Which of the crystals with the hcp structure meets a target maximum zone-centre phonon frequency without LO shift

Among 10 crystals with the hcp structure, one with a maximum zone-centre phonon frequency without LO shift of 169.8 cm⁻¹, within 8.0 cm⁻¹, is sought. Each candidate gets a separate CHGNet 0.3.0 calculation in the chgnet package.

Earlier calculations give the volume per atom of each candidate:

| candidate | volume per atom (Å³) |
|---|---|
| Mg | 22.846 |
| Hf | 22.375 |
| Co | 10.896 |
| Zr | 23.453 |
| La | 37.725 |
| Re | 15.072 |
| Be | 8.087 |
| Sr | 54.842 |
| Ru | 13.961 |
| Ni | 10.736 |

Within crystals with the hcp structure, earlier results indicate that the maximum zone-centre phonon frequency without LO shift is mostly lower where the volume per atom is larger. This guides which candidate comes next. First calculated is Ni: 289.9 cm⁻¹. Since the result lies above the target, Mg comes next, with a larger volume per atom of 22.846 Å³. Its value is 165.9 cm⁻¹. The target is met by Mg, at 165.9 cm⁻¹, after two runs.